Picking a crystal with a set density from crystals that contain yttrium

Here the task is to pick, out of 10 crystals that contain yttrium, one whose density is 5.50 g/cm³, within 0.08 g/cm³. Each candidate is run separately with SevenNet-0 in SevenNet. Below is the mean atomic mass of each candidate, which is known in advance.

| candidate | structure | mean atomic mass (u) |
|---|---|---|
| LaLu2YO6 | R32 | 67 |
| LiYZr2O6 | Amm2 | 37 |
| LaYTe2O2 | Aea2 | 86 |
| Y2Hf2O7 | C2/m | 59 |
| YSc3In2B3N9 | P31m | 34 |
| NaYF4 | R-3m | 31 |
| YScAl2As4 | I4/mmm | 61 |
| Y3Sc2AlN6 | Cm | 39 |
| YAl2N3 | Immm | 31 |
| Y2Sc3InN6 | Cm | 43 |

Going by earlier results for crystals that contain yttrium, those with a higher mean atomic mass mostly have a higher density. This guides which one to try. For LaLu2YO6, the first candidate, the calculation gives 7.72 g/cm³. Too high. Moving to a lower mean atomic mass, the next candidate is NaYF4 at 31 u, giving 3.61 g/cm³. The last two results, joined by a straight line, reach the target at a mean atomic mass of about 48 u. So next is Y2Sc3InN6, with 43 u, giving 5.50 g/cm³. It falls within the tolerance, so the crystal has been found.